At which pressure does the lattice parameter a of MnGaPd2 (Heusler) come to 6.009 Å? We accept results within 0.010 Å. The calculations use MACE-MPA-0 in MACE. Only the following settings are possible for the runs: 0, 5, 10 and 20 GPa.

The first result, at 0 GPa, is 6.209 Å. The result was too high, so the setting had to change. From physics, pressure usually shortens the lattice parameters. This points to 10 GPa, which gave 6.094 Å.

From the last two runs, a straight line puts the target near 17.4 GPa. We use 20 GPa, which is nearest. This gives 6.006 Å. So the target of 6.009 Å is met within the tolerance. It took three runs.